**Choosing from films with (001) faces by ionisation energy**

The target is an ionisation energy of 5.83 eV, within 0.09 eV, among 10 films with (001) faces. Each candidate's ionisation energy is calculated in turn with PBEsol in VASP.

Below is the mean nearest-neighbour distance of each candidate, taken from earlier calculations.

| candidate | crystal structure | film | mean nearest-neighbour distance (Å) |
|---|---|---|---|
| Ta2O5(001) | C2/c | 8.1 Å | 1.8474 |
| NaSbO2(001) | C2/c | 4.4 Å | 2.0345 |
| SiGeO4(001) | P2_1/c | 9.4 Å | 1.7317 |
| ZrSnO4(001) | I4_1/amd | 3.4 Å | 1.8212 |
| ZrHfO4(001) | P2/c | 10.6 Å | 2.0508 |
| Mg2ZnO3(001) | C2/m | 5.7 Å | 1.9840 |
| Ti2GeO6(001) | C2 | 11.9 Å | 1.7372 |
| ZnO(001) | rock salt | 17.1 Å | 2.1296 |
| PbTe(001) | rock salt | 12.9 Å | 3.0580 |
| TiO2(001) | I4_1/amd | 7.2 Å | 1.9271 |

Earlier results for films with (001) faces point to a rule that holds for most of them: a larger mean nearest-neighbour distance goes with a lower ionisation energy. The candidates were picked on that basis.

I started with ZrSnO4(001). Its ionisation energy comes out as 6.35 eV.

That is too high, so the next candidate has a larger mean nearest-neighbour distance: Mg2ZnO3(001), at 1.9840 Å. It gives 5.80 eV.

That meets the target of 5.83 eV, and the search stops after two runs.